### Finding the biaxial strain in its plane at which ReMoSeS3 (single layer) reaches a set film height

I search for the biaxial strain in its plane that gives ReMoSeS3 (single layer) a film height of 3.39 Å (tolerance 0.01 Å), calculating with PBE in GPAW. The settings available to me are -1, -0.5, 0, +0.5 and +1 %, and no others.

At 0 % the first run gives 3.44 Å.
That is too high, and one run does not tell me which way to move, so I try +1 % next. It gives 3.39 Å.
The result matches the target of 3.39 Å closely enough, so I end the search.